We want to know at which strain along [0001] under uniaxial stress the density of Bi2TeSe2 (R-3m) comes to 7.46 g/cm³, allowing a deviation of 0.01 g/cm³. Calculations with PET-MAD-S 1.6+D3(BJ) in UPET give the answer. Calculations are available at 0, +1.2, +2.4 and +3.6 % and at no other settings.

The first run, at 0 %, gives 7.61 g/cm³. At this point the value is too high. It is known that stretching a crystal usually lowers its density, so the search moves to +2.4 %. The result there is 7.51 g/cm³.

If we draw a straight line through the last two results, it meets the target at roughly +3.6 %. We use the closest setting, +3.6 %, and obtain 7.46 g/cm³. With this result close enough to 7.46 g/cm³, the search ends after three runs.